Task: find the biaxial strain in the (001) plane at which Si3GeSn2 (Imm2) has a volume per atom of 25.097 Å³, within 0.030 Å³. The runs use PBEsol in VASP. We can run the calculation at 0, +0.5, +1 and +1.5 % only.

We begin at 0 % and get 24.883 Å³. So far the value is too low. Since stretching a crystal usually gives it more volume, we move to +1 %. The result is 25.159 Å³. The results at 0 % and +1 % bracket the target. The next run is at +0.5 %, which lies in between. It gives 25.022 Å³. The results for +0.5 % and +1 % bracket 25.097 Å³. Both miss the tolerance. We report +1 % as the closest, with 25.159 Å³. A straight line through the two results gives about +0.77 % for the target.

For reference, the table below shows each run in turn.

```
strain (%)  volume per atom (Å³)
0                         24.883
1                         25.159
0.5                       25.022
```